Finding the share of Hf replaced by Zr at which HfO2 (P2_1/c) reaches a target density

Goal: find the share of Hf replaced by Zr that gives HfO2 (P2_1/c) a density of 7.781 g/cm³, to within 0.200 g/cm³. Method: PBE in VASP. The setting is limited to a fixed set. It can take 0, 25, 50, 75 and 100 %, and nothing in between.

The first run is at 100 %. It gives 5.668 g/cm³. As the first run was made at an end of the range and fell short, there is just one direction left to explore. Trying 50 % gives 7.794 g/cm³. This meets the target of 7.781 g/cm³. The search took two runs.